Volume per atom of Co3PdSi4 (R3) as a function of pressure

PET-OMat-S calculations in UPET 0.3.1 locate the pressure that gives Co3PdSi4 (R3) a volume per atom of 11.27 Å³, within 0.04 Å³. The setup permits calculations at 0, 4, 8, 12 and 16 GPa and at no other settings.

Starting at 0 GPa, the result is 11.69 Å³.
The current result is too high, and pressure lowers the volume per atom. The search therefore tries 4 GPa next and obtains 11.47 Å³.
The linear estimate from the last two runs puts the target near 7.6 GPa. We run the closest setting, 8 GPa, and get 11.27 Å³.
The result lies within the tolerance, which ends the search after three runs.

For reference, the table lists each run described above in order of execution.

<table>
<tr><th>pressure (GPa)</th><th>volume per atom (Å³)</th></tr>
<tr><td>0</td><td>11.69</td></tr>
<tr><td>4</td><td>11.47</td></tr>
<tr><td>8</td><td>11.27</td></tr>
</table>